Which of 10 point defects in crystals that contain arsenic has a change in volume per atom of 0.611 %, within 0.090 %? I calculate the change in volume per atom one candidate at a time with PBE in GPAW. The table below lists the distance to the site's neighbours of every candidate, taken from earlier calculations.

| candidate | crystal structure | defect | mean distance to neighbours (Å) |
|---|---|---|---|
| CaGa2As2 | R-3m | Cd-doped, cell of 35 atoms | 2.6578 |
| CeAsS | P4/nmm | 25% Se | 2.9249 |
| Al2Ga3InAs6 | P3m1 | Pb-doped, cell of 48 atoms | 2.7536 |
| Zr2AlAsTe2 | P-4m2 | Ga-doped, cell of 24 atoms | 2.7992 |
| CsCu4As3 | P4/mmm | Se-doped, cell of 32 atoms | 2.6013 |
| Al3Ga2SbAs4 | R3m | Cd-doped, cell of 30 atoms | 2.6304 |
| BeGeAs2 | R3m | Si-doped, cell of 28 atoms | 2.4057 |
| GaIn3As4 | R3m | Pb-doped, cell of 32 atoms | 2.8031 |
| Al5GaAs6 | Cm | Ge-doped, cell of 36 atoms | 2.4676 |
| Ga6As5P | P3m1 | Si-doped, cell of 36 atoms | 2.3658 |

Earlier results for point defects in crystals that contain arsenic show that those with a larger distance to the site's neighbours mostly have a larger change in volume per atom. I use this to guide the choice.

Starting with Cd-doped CaGa2As2, I obtain 0.826 %.

Above the target, so the next candidate should have a smaller distance to the site's neighbours. Cd-doped Al3Ga2SbAs4, at 2.6304 Å, gives 1.000 %.

Against the rule of thumb, Cd-doped Al3Ga2SbAs4 moved the value away from the target. The distance to the site's neighbours does not decide everything. Since the value is too high, the next candidate should have a smaller distance to the site's neighbours. We take Se-doped CsCu4As3, with 2.6013 Å, which gives 0.638 %.

It matches the target of 0.611 %, and I stop after three runs.